# Finding the biaxial strain in the (001) plane that gives AlGaO3 (Cm) a chosen band gap

In this search, the setting that changes is the biaxial strain in the (001) plane, and the goal is a band gap of 3.01 eV for AlGaO3 (Cm), within 0.02 eV. All runs use vdW-DF-C09 in SIESTA. Before these calculations, each structure was relaxed with another method, PBE. The calculations can only be carried out at a fixed set of settings, namely -1.6, -0.8, 0, +0.8 and +1.6 %.

At 0 %, the starting point, the result is 2.86 eV.
This falls short of the target. One result alone cannot tell us the direction to go, so we try −1.6 % next and get 3.00 eV.
This result is within the tolerance, which brings the search to an end.